**Finding a crystal with a given formation energy among crystals of four elements**

Among 10 crystals of four elements, I look for one whose formation energy is -0.893 eV/atom within 0.080 eV/atom. Each candidate gets its own PBEsol calculation in VASP. For each candidate, the volume per atom from earlier calculations is:

| candidate | structure | volume per atom (Å³) |
|---|---|---|
| CuBiSeO | P4/nmm | 16.886 |
| LaCoPS | P4/nmm | 17.549 |
| AgAsSeS | R3m | 19.353 |
| Hf4Nb2C3N3 | Pm | 11.424 |
| Hg4TeSeS2 | Fmm2 | 24.492 |
| SrGeH2O4 | I-42d | 11.242 |
| CaHfAl2O6 | P4/mmm | 9.652 |
| HfCrCN | Cm | 10.168 |
| Y6AlGaC2 | R-3m | 22.427 |
| CaLaNi2C6 | Fm-3m | 11.553 |

Among crystals of four elements, a larger volume per atom has mostly gone with a higher formation energy in earlier results, and this guides my choice.

My first run is for CaHfAl2O6, and the result is -3.046 eV/atom. That is too low, so I take a crystal with a larger volume per atom next: AgAsSeS, whose volume per atom is 19.353 Å³. It gives -0.090 eV/atom. A straight line through the last two results puts the target at a volume per atom of about 16.718 Å³. Of the candidates left, CuBiSeO comes nearest, with 16.886 Å³, and it gives -0.712 eV/atom. That is too high, so I take a crystal with a smaller volume per atom next: CaLaNi2C6, whose volume per atom is 11.553 Å³. It gives 1.434 eV/atom. The result for CaLaNi2C6 moved away from the target, against the rule of thumb, so the volume per atom is not all that counts. I continue the search. To bring the value down, HfCrCN is taken next, with a smaller volume per atom of 10.168 Å³. It gives -0.857 eV/atom. This is the crystal I was looking for, so the search ends here.